The question is which biaxial strain in the (11-20) plane brings the in-plane stress of NbN (WC type) to -15.0 GPa, within 1.0 GPa. Runs with revPBE in VASP are used to find it. The available runs cover the settings -2, -1, +1 and +2 %. No other setting can be run.

The initial setting is +2 %. It gives 12.9 GPa. The value obtained so far was too high. It is known that more stretching needs more tensile stress. The next run therefore used +1 %, on the side this points to. It gave 6.6 GPa. Following a straight line through the two latest results, the target should lie near -2.4 %. The run is made at -2 % and yields -14.3 GPa. The target of -15.0 GPa is met at -2 %, where the result is -14.3 GPa.